Among 11 crystals that contain magnesium, find one with a density of 4.518 g/cm³ to within 0.200 g/cm³. Each candidate needs its own PET-MAD-S 1.6 calculation in UPET. We start from the mean atomic mass, which is known for all candidates:

\begin{tabular}{lr}
\hline
candidate & mean atomic mass (u) \\
\hline
MgVAsO6 (Cm) & 27 \\
MgZn5Se3S3 (P3m1) & 57 \\
LaMgAg2 (Heusler) & 95 \\
Mg3Ru2 (P4\_132) & 55 \\
MgPd3 (I4/mmm) & 86 \\
MgPb3Te2Se2 (R3m) & 132 \\
Mg3Zn4CdSe8 (P3m1) & 67 \\
Mg3P2 (Pn-3m) & 27 \\
MgZn2O3 (Cmc2\_1) & 34 \\
MgAg2HgAs2S6 (P1) & 65 \\
MgAuPd2 (P4\_2/mmc) & 109 \\
\hline
\end{tabular}

We use a rule from earlier results for crystals that contain magnesium. A higher mean atomic mass usually comes with a higher density. This guides the choice.

We begin with MgAg2HgAs2S6. It gives 4.811 g/cm³.

The result is above the target. We move to MgZn5Se3S3, with a lower mean atomic mass of 57 u. Its result is 4.369 g/cm³.

This is the crystal we were looking for.